Here we search for the pressure that brings the minimum direct gap of ScTaO4 (Cmc2_1) to 3.822 eV within 0.008 eV, using PBEsol in VASP. We can only run the calculation at the following settings: 0, 3, 6 and 12 GPa.

We begin with 0 GPa, which gives 3.390 eV.
The first run used a setting at one end of the range, and its value came out too low. That leaves only settings on one side, so the next run uses 3 GPa, which gives 3.652 eV.
A straight line through the last two runs reaches the target at about 4.9 GPa. The nearest setting available is 6 GPa, and it gives 3.798 eV.
The last step went the right way but not far enough, so we go further, to 12 GPa. This gives 3.817 eV.
With this, we are within the tolerance of the target, and no further runs are needed.

Here are the runs from this section once more, in the order in which they were done.

| pressure (GPa) | minimum direct gap (eV) |
|---|---|
| 0 | 3.390 |
| 3 | 3.652 |
| 6 | 3.798 |
| 12 | 3.817 |